Which of these 12 films that contain selenium has an electron affinity of 3.40 eV, within 0.04 eV? We calculate the electron affinity one candidate at a time with HSE06@PBE in GPAW. The crystal structures were relaxed beforehand with r2SCAN.

Earlier calculations already give the band gap of each candidate, listed below.

\begin{tabular}{lrrr}
\hline
candidate & crystal structure & film & band gap (eV) \\
\hline
MgCdSe2(11-20) & R3m & 6.5 Å & 2.842 \\
GeSnSe2(110) & Cmc2\_1 & 4.2 Å & 1.769 \\
AlInTl2Se4(100) & I-42m & 4.0 Å & 1.671 \\
ZnCd2SeS2(100) & I-4m2 & 4.1 Å & 2.868 \\
ZrSeO(100) & P4/nmm & 3.6 Å & 2.397 \\
GeSnSeS(11-20) & R3m & 4.0 Å & 1.691 \\
ZrHfSe4(010) & P2\_1/m & 7.9 Å & 1.789 \\
RbBSe3(001) & P2\_1/c & 11.9 Å & 2.545 \\
Cd3SeS2(100) & Imm2 & 8.4 Å & 2.420 \\
ZrSeS(110) & Imma & 5.3 Å & 2.179 \\
SnSeS(110) & Imma & 5.3 Å & 1.857 \\
BeSe(110) & zinc blende & 9.2 Å & 3.112 \\
\hline
\end{tabular}

For films that contain selenium, past results suggest that a smaller electron affinity usually comes with a larger band gap. We pick candidates with that in mind.

Our first calculation, for ZrHfSe4(010), gives 3.82 eV. Too high. Going to a larger band gap, we tried ZrSeS(110) (2.179 eV) and got 4.11 eV. For ZrSeS(110) the result moved away from the target, which shows that the band gap alone does not settle it. The search continues. To bring the value down to the target, we chose a crystal with a larger band gap, namely ZnCd2SeS2(100) at 2.868 eV. The result is 3.42 eV. This is the one we were looking for, found after three runs.